Which biaxial strain in the (0001) plane gives Si3Ge (P3m1) a maximum zone-centre phonon frequency without LO shift of 492.36 cm⁻¹, to within 3.00 cm⁻¹? This is determined by calculations with PBE in CP2K. Runs are possible at -2.4, -1.2, 0, +1.2 and +2.4 % only.

A first calculation at 0 % yields 484.09 cm⁻¹. Too low. To find the direction, a second run follows at +2.4 %, giving 463.42 cm⁻¹. A linear estimate from the last two runs puts the target near -1.0 %. The next run is at -1.2 %, the closest setting available, and gives 496.89 cm⁻¹. Result: no setting within tolerance. Best available is -1.2 % at 496.89 cm⁻¹. The target of 492.36 cm⁻¹ falls between -1.2 % and 0 %, and a linear fit between them gives about -0.8 %.

The table lists every run above in the order of execution.

| strain (%) | max. phonon at Γ, no LO shift (cm⁻¹) |
|---|---|
| 0 | 484.09 |
| 2.4 | 463.42 |
| -1.2 | 496.89 |